Calculations with PBE in SIESTA 5.4.2 were used to find the biaxial strain in the (001) plane at which ZrTiPb2O6 (I4mm) attains a mean nearest-neighbour distance of 2.067 Å, within 0.002 Å. Results can be obtained at -2.4, -1.6, -0.8 and 0 %, and at no other settings.

At 0 %, the first calculation yielded 2.078 Å. The result up to this point was too high. This, together with the fact that stretching a crystal usually moves its atoms apart, led to -0.8 % being calculated next, and 2.067 Å was obtained. The target of 2.067 Å was thus met within the tolerance, and no further runs were made.